Tuning the mean nearest-neighbour distance of MgZnO2 (P3m1) by pressure

Using the unnamed code with PBE, we searched for the pressure that brought the mean nearest-neighbour distance of MgZnO2 (P3m1) to 1.9479 Å, within a tolerance of 0.0030 Å. Only the settings 0, 5, 10 and 15 GPa were available for the calculations.

We started at 0 GPa and obtained 1.9953 Å.

The value obtained so far was too high. Since pressure usually brings the atoms closer together, the search moved to 10 GPa, which gave 1.9485 Å.

With this value within the tolerance, the search ended.